Target: formation energy of −0.74 eV/atom, within 0.08 eV/atom, among 11 crystals of space group P-3m1. Method PBE, program VASP, one candidate per run. For every candidate the mean atomic mass is known beforehand. It is given below.

```
candidate,mean atomic mass (u)
Cu2GePbO4,59
Ba3SrMn4O12,46
Cd2NF,64
Ag3IBr2,102
Sr3CaNb2O9,42
Sr2ZrGeS6,53
Cs4VBiCl12,68
Ta2NbO6,61
Ti3Ta3Cu2Ru4,101
TiTa2Co9,78
CrWSb2,120
```

Previous results show that, for crystals of space group P-3m1, the mean atomic masses and formation energies mostly rise together: a higher mean atomic mass goes with a higher formation energy. The choice was made accordingly.

Starting with Cd2NF, a formation energy of −0.35 eV/atom is obtained. Above target, hence a candidate with a lower mean atomic mass: Sr2ZrGeS6 (mean atomic mass 53 u) gives −1.26 eV/atom. A straight line through the last two results puts the target at a mean atomic mass of about 59 u. Of those left, Cu2GePbO4 comes nearest (59 u) and gives −0.73 eV/atom. With this result the search ends, since this crystal is the one being looked for.